For 10 crystals of space group Cm, the task is to find one whose effective electron mass equals 2.15 mₑ within 0.02 mₑ, by calculating the effective electron mass of single candidates in the unnamed plane-wave code with PBEsol.

Values of minimum direct gap from earlier calculations are given for all candidates in the following table.

```
candidate    minimum direct gap (eV)
AlGaInP3                         1.6
YScO3                            3.8
BaZr2PbO6                        3.8
AlGaInAs3                        0.5
Al2GaIn3N6                       0.6
AlGaIn3N5                        0.4
ScAl2InO6                        3.2
ZnCu2SiSeS3                      1.0
Al2GaInSe6                       0.7
AlGaInN3                         1.3
```

Earlier results for crystals of space group Cm show that those with a larger minimum direct gap mostly have a larger effective electron mass. This is used to guide the choice of candidates.

Starting with AlGaInP3, a value of 0.15 mₑ was obtained. Being below the target, the result points to a larger minimum direct gap. For YScO3 (minimum direct gap 3.8 eV), the calculation gave 2.16 mₑ. The value falls within the tolerance, so the search was stopped at this crystal.